**Finding a wanted minimum direct gap among crystals of space group R3m that contain nitrogen**

The question is which of 9 crystals of space group R3m that contain nitrogen has a minimum direct gap of 0.431 eV, within 0.040 eV. I calculated the minimum direct gap for one candidate at a time, with SCAN in VASP. The geometries come from an earlier relaxation with PBE. That is not the method behind the values here. The candidates and their known mean atomic mass:

```
candidate  mean atomic mass (u)
Y3Sc3GaN7                    41
AlGaIn3N5                    51
B2PN                         17
YGaIn3N5                     57
GaIn3BN5                     50
Y3Sc3InN7                    44
ScGaIn3N5                    53
Y3Sc3AlN7                    38
Al2In2BN5                    36
```

I went by a trend seen in earlier results for crystals of space group R3m that contain nitrogen. Those with a higher mean atomic mass mostly have a smaller minimum direct gap.

I started with Y3Sc3AlN7, which gives 1.415 eV. That is too high. So the next candidate has a higher mean atomic mass: ScGaIn3N5, at 53 u. It gives 0.541 eV. A straight line through the last two results puts the target at a mean atomic mass of about 55 u. YGaIn3N5 comes nearest among those left, at 57 u. It gives 0.407 eV. So this is the crystal that meets 0.431 eV.